Which of 14 crystals of space group I4_1/amd has a minimum direct gap of 3.17 eV (tolerance 0.10 eV)? Candidates are evaluated sequentially with r2SCAN in VASP 6.6.1. The formation energy of the candidates, known from previous calculations, is listed below.

| candidate | formation energy (eV/atom) |
|---|---|
| LuVS4 | -1.3663 |
| LuVO4 | -3.2808 |
| ZrSe2 | -1.4369 |
| HfSnO4 | -2.6425 |
| MgCrO4 | -2.1541 |
| ScPO4 | -3.2167 |
| BaLi2O2 | -2.1509 |
| LiInS2 | -1.0672 |
| LiInO2 | -1.9903 |
| HfCdN2 | -0.9709 |
| ZrS2 | -1.7088 |
| CaZnO2 | -2.3687 |
| Si2Ge | 0.0102 |
| LuVSe4 | -1.1126 |

The selection is guided by earlier results for crystals of space group I4_1/amd: in these, the minimum direct gap mostly falls as the formation energy rises.

1. For LuVO4, the first candidate, the calculated minimum direct gap is 3.32 eV.
2. Since the result is too high, the next candidate has a higher formation energy. HfSnO4, with -2.6425 eV/atom, gives 3.17 eV.

As this result lies within tolerance of the target value, this crystal is the one sought.